At what pressure does the band gap of GaInO3 (C2/m) reach 1.516 eV, to within 0.009 eV? This question is addressed here by calculations with PBEsol in Quantum ESPRESSO 7.5. The set of settings at which calculations were possible is limited to 0, 2, 4, 6 and 8 GPa.

The search begins at 6 GPa, where the value obtained is 1.564 eV. The value lies above the target. To establish the direction in which to proceed, a second run is made at 2 GPa, with the result 1.474 eV. A linear estimate from the last two runs places the target near 3.9 GPa. The closest setting that can be used is 4 GPa, and there the value is 1.519 eV. This lies within the tolerance around the target of 1.516 eV, and the search ends after three runs.